To find the share of Si replaced by Sn at which MgSiN2 (P3m1) has a volume per atom of 10.83 Å³, within 0.20 Å³, a series of r2SCAN calculations was run in the unnamed plane-wave code. Only the settings 0, 25, 50, 75 and 100 % were available for the runs.

The first run, at 25 %, gives 11.53 Å³. To learn which way the value moves, a second run is made at 0 %, since the result so far is too high. This run gives 10.81 Å³. That value is close enough to the target of 10.83 Å³, and no further runs are needed.